This section determines the share of Ga replaced by Al for which the formation energy of Ga3Se2S (single layer) is −0.768 eV/atom within 0.008 eV/atom. All runs use PBE in VASP 6.6.1. Runs are available at 0, 33.3, 66.7, 83.3 and 100 % and at no intermediate or further settings.

The first run, at 66.7 %, gives −0.726 eV/atom.

The value is above the target, and the direction of change is not yet known, so a second run is done at 100 %, giving −0.771 eV/atom.

Since this is close enough to −0.768 eV/atom, the search is complete.

An interpolation between the runs gives about 97.8 % for exactly −0.768 eV/atom.